# Finding the biaxial strain in the (001) plane at which TaNbO5 (Pm) reaches a set minimum direct gap

Goal: the biaxial strain in the (001) plane at which the minimum direct gap of TaNbO5 (Pm) reaches 2.7 eV, within 0.1 eV. Calculations use PBEsol in the unnamed plane-wave code. The choice is limited to -1.2, 0, +1.2 and +2.4 %. Runs at other settings are not possible.

The search starts at 0 %, which gives 2.5 eV. This is too low. One run does not show which way to go, so a second run is made at +1.2 %. It gives 2.2 eV. Drawing a straight line through the two latest runs points to about -0.8 %. So the next run is at -1.2 %, which gives 2.7 eV. This lies within the tolerance. The search ends.

The runs described so far are collected in the table below, first to last.

| strain (%) | minimum direct gap (eV) |
|---|---|
| 0 | 2.5 |
| 1.2 | 2.2 |
| -1.2 | 2.7 |